At which thickness of a film with (11-20) faces does the mean nearest-neighbour distance of AlAg (WC type) come to 2.658 Å, within 0.003 Å? This is determined by calculations with PBE in Quantum ESPRESSO 7.5. The available settings are limited to 6, 7.4, 8.9 and 10.4 Å, and no runs are possible in between.

At 8.9 Å, the first calculation yields 2.711 Å.

The value exceeds the target. To establish which way to go, a run at 6 Å follows. It gives 2.660 Å. That meets the target of 2.658 Å within the set tolerance, so no further runs are needed.